Among 10 crystals of four elements, one is sought whose formation energy lies within 0.10 eV/atom of -3.26 eV/atom. The formation energy is obtained candidate by candidate from TPSS calculations in VASP 6.6.1.

The mean atomic mass of each candidate is already known and is listed below.

| candidate | structure | mean atomic mass (u) |
|---|---|---|
| AlGaIn2Se6 | P-6m2 | 80.02 |
| LiGaCdPt | F-43m | 96.04 |
| HfSnN2F2 | P-4m2 | 60.53 |
| Bi2Sb2Te5Se | Pm | 137.85 |
| YScTa2O8 | P2 | 51.98 |
| AlGa2SbAs2 | I-4m2 | 73.01 |
| Rb2NaAlF6 | Fm-3m | 33.49 |
| Cd2SnPb2Te5 | R3m | 139.59 |
| LiGaInPt | F-43m | 96.64 |
| Hf2TiPb3O9 | Pm | 78.03 |

For crystals of four elements, earlier calculations indicate that the formation energy is mostly higher where the mean atomic mass is higher. The selection of candidates follows this trend.

The first candidate is Hf2TiPb3O9, with a formation energy of -2.55 eV/atom. With the result above the target, HfSnN2F2 follows, having a mean atomic mass of 60.53 u, which is lower. Its result is -1.63 eV/atom. Against expectation, the result for HfSnN2F2 is further off, and the mean atomic mass alone cannot be relied upon. With the result above the target, Rb2NaAlF6 follows, having a mean atomic mass of 33.49 u, which is lower. Its result is -3.18 eV/atom. As the value meets the target of -3.26 eV/atom within the tolerance, the search ends with this crystal.